Picking out one of the crystals of space group P3m1 by its elastic constant C44

Out of 12 crystals of space group P3m1, which one has an elastic constant C44 of 33.0 GPa within 0.6 GPa? Candidates are calculated one at a time with Stillinger-Weber in LAMMPS to answer this.

The table below lists the mean nearest-neighbour distance for each candidate, taken from earlier calculations.

```
candidate	mean nearest-neighbour distance (Å)
Cd4SeS3	2.53
Zn5CdSeS5	2.36
Zn6Te3Se2S	2.50
Zn2HgTeSe2	2.51
Hg8Se3S5	2.55
Zn2Cd4SeS5	2.44
Cd5HgSe2S4	2.54
CdHg5Te3S3	2.61
CdHg3Se2S2	2.56
Zn3HgTe2SeS	2.51
Hg3TeSe2	2.66
Zn5HgTe5Se	2.61
```

For crystals of space group P3m1, earlier results show that the elastic constant C44 is mostly lower where the mean nearest-neighbour distance is larger, so the search follows that trend.

The first candidate is Zn6Te3Se2S, and its elastic constant C44 comes out at 27.6 GPa.

The value falls short, so the next choice is Zn2Cd4SeS5, whose mean nearest-neighbour distance of 2.44 Å is smaller. Its result is 32.7 GPa.

This is the crystal we were looking for, so the search stops here.